The question is which of 13 crystals of three elements has an effective electron mass of 0.194 mₑ, within 0.040 mₑ. The effective electron mass is calculated with LDA in CP2K, one candidate at a time. Earlier calculations give the band gap for every candidate. They are listed here.

```
candidate                 band gap (eV)
Mg4I5Br3 (Cm)                       3.4
GaInO3 (R32)                        1.6
Al3AsP2 (P3m1)                      1.3
ScInO3 (C2/m)                       2.9
Al2InAs3 (P3m1)                     0.9
AlBiO3 (I4/mcm)                     1.3
MgMn3S4 (P-4m2)                     1.0
KZnF3 (cubic perovskite)            3.7
ZrSO (P-4m2)                        1.2
YAsO4 (I4_1/amd)                    4.0
KNa5Sb2 (P3m1)                      0.4
Ga3AlAs4 (P-43m)                    0.8
Al3GaSb4 (P-43m)                    0.5
```

Candidates are chosen with one trend in mind. In earlier results for crystals of three elements, those with a larger band gap mostly show a larger effective electron mass.

Candidate one is ScInO3. Its calculated effective electron mass is 0.419 mₑ. This is too high. So a crystal with a smaller band gap is next: GaInO3, with 1.6 eV. It gives 0.183 mₑ. The search is complete after two runs. This crystal meets the target.